**Adjusting the lattice parameter a of ZnHg2Te3 (Imm2) by varying the share of Te replaced by S**

Which share of Te replaced by S brings the lattice parameter a of ZnHg2Te3 (Imm2) to 4.383 Å, within 0.020 Å, was established by successive PET-MAD-S 1.6 calculations with UPET. Only the settings 0, 33.3, 66.7 and 100 % can be examined, as the runs are restricted to these values.

The search begins at 100 %, where the value is 4.025 Å. With the first run placed at one end of the range of settings and its result too low, the remaining candidates all lay on one side, and the following run, at 66.7 %, gave 4.249 Å. Drawing a straight line through the last two points suggests a setting of about 47 %. The calculation at 33.3 %, the nearest possible value, gives 4.380 Å. That result falls within the tolerance, which brought the search to an end.